I go through 12 crystals that contain indium one by one, calculating the effective hole mass with PBEsol in Quantum ESPRESSO, until one is within 0.020 mₑ of 0.572 mₑ. Earlier calculations give the following band gap for the candidates:

```
candidate,band gap (eV)
AlInTeC (R3m),0.55
Sc2AlInN4 (Cm),1.28
YAl4InN6 (P3m1),1.51
Al3In2As4P (Imm2),0.98
GaInTe5 (I-4),0.74
AlInS3 (P6_3/mmc),1.09
ScGa2InS6 (R3),1.21
LiIn2AgS4 (I-4),1.22
Y6Sc4GaInN12 (C2/m),0.38
Al3InAs2P2 (P3m1),0.81
NaInSe2 (R-3m),1.01
Ga5InP6 (Cm),1.12
```

For crystals that contain indium, earlier results suggest that the effective hole mass is mostly larger where the band gap is larger. I pick candidates on that basis.

I begin with ScGa2InS6 and get 0.886 mₑ. Too high. I switch to a smaller band gap, choosing Al3InAs2P2 at 0.81 eV: 0.249 mₑ. The linear estimate from the last two results is a band gap of roughly 1.01 eV. The closest remaining candidate is NaInSe2, at 1.01 eV. Result: 0.583 mₑ. This is the crystal I was looking for, and the search ends after three runs.